## MgZnO2 (P3m1): finding the pressure that gives the wanted lattice parameter a

The task: find the pressure at which MgZnO2 (P3m1) has a lattice parameter a of 3.281 Å, within 0.002 Å. We use SevenNet-l3i5 in SevenNet 0.13.0 for each run. Pick from 0, 1.5, 3 and 6 GPa. Those are the only settings we can run.

First run: at 0 GPa, we get 3.304 Å. The last value was too high. Since pressure usually shortens the lattice parameters, the right move is toward 3 GPa. The result there is 3.281 Å. That is within the tolerance, so the search stops here.